Which crystal should we pick? The candidates are 13 crystals that contain niobium. The goal is a mean nearest-neighbour distance of 2.619 Å, within 0.030 Å. We compute the mean nearest-neighbour distance of each candidate separately, with PBEsol in SIESTA 5.4.2. Each candidate's mean atomic mass is known in advance. The table gives it:

```json
[
  {"candidate": "LaNbSe4 (I4_1/a)", "mean atomic mass (u)": 91.28},
  {"candidate": "TaNb5S4O4 (Pm)", "mean atomic mass (u)": 59.84},
  {"candidate": "NbW3Si8 (C2/m)", "mean atomic mass (u)": 72.43},
  {"candidate": "Sr2TiNbO6 (P4/mmm)", "mean atomic mass (u)": 41.20},
  {"candidate": "NbCrO4 (Imm2)", "mean atomic mass (u)": 34.82},
  {"candidate": "NbO2 (I4_1/amd)", "mean atomic mass (u)": 41.63},
  {"candidate": "ScNbCo2Bi2 (R3m)", "mean atomic mass (u)": 112.28},
  {"candidate": "Nb3Al7Ru2 (Fmmm)", "mean atomic mass (u)": 55.81},
  {"candidate": "Ba2TiNbO6 (P4/mmm)", "mean atomic mass (u)": 51.14},
  {"candidate": "NbN (NiAs type)", "mean atomic mass (u)": 53.46},
  {"candidate": "HfTa2NbSi4 (Pmm2)", "mean atomic mass (u)": 93.20},
  {"candidate": "NbAgRu2 (Heusler)", "mean atomic mass (u)": 100.73},
  {"candidate": "Li2NbBiO6 (R3)", "mean atomic mass (u)": 41.18}
]
```

Among crystals that contain niobium, a higher mean atomic mass mostly goes with a larger mean nearest-neighbour distance. This guides our choice. We begin with NbAgRu2. Its calculated mean nearest-neighbour distance is 2.704 Å. Too high, so the next pick has a lower mean atomic mass. That is HfTa2NbSi4, at 93.20 u, and it comes out at 2.639 Å. That is our crystal. In total we made two runs.